### Ta2WN3 (P-6): the strain along [0001] under uniaxial stress at which a target volume per atom is reached

Sought is the strain along [0001] under uniaxial stress at which Ta2WN3 (P-6) has a volume per atom of 10.99 Å³ (within 0.01 Å³). Calculations with PET-OMAD-S in UPET 0.3.1 are used for this. The runs are restricted to -2.25, -1.5, -0.75 and 0 %.

At 0 %, a value of 11.03 Å³ is found in the first run. Because stretching a crystal usually gives it more volume, a value that is too high indicates on which side the next setting should lie. The setting -0.75 % was taken and yielded 10.99 Å³. The result lies close enough to the target, and no further runs are needed. In total, two runs were made.